### Selecting among crystals that contain phosphorus by band gap

Calculations with LDA in GPAW are used to find, among 16 crystals that contain phosphorus, one whose band gap is 4.266 eV within 0.060 eV. Candidates are taken one at a time. Before these calculations, the crystal structures were relaxed with PBE. Known values of mean atomic mass for the candidates are as follows.

```
candidate      structure  mean atomic mass (u)
CuIr2P2I2          F-43m                 109.1
Ga3In2As2P3           Cm                  68.2
In2AsP                Cm                  83.9
Al2Ga2InAs2P3         Cm                  55.1
Al2GaAs2P           P3m1                  50.8
Al4SbAsP2             Cm                  45.8
Ga4Sb2AsP             Pm                  78.5
InP3O9                Cc                  27.1
Al2AsP               R3m                  40.0
LaFe2P2           I4/mmm                  62.5
Al2In2SbAs2P        Pmm2                  73.3
AlGa4P5               Cm                  46.1
Ta3VP4              Pmm2                  89.7
AlGa2As2P           P3m1                  57.9
CaGa2P2             R-3m                  48.3
TaPC2               P3m1                  59.0
```

In earlier results for crystals that contain phosphorus, a smaller band gap was mostly found where the mean atomic mass was higher. This relation, limited to crystals that contain phosphorus, is used to select candidates.

1. The search starts with Ga3In2As2P3, which gives 0.278 eV.
2. That falls short, so the next candidate is InP3O9, with a lower mean atomic mass of 27.1 u. The calculation gives 4.253 eV.

The crystal sought has therefore been found, after two runs.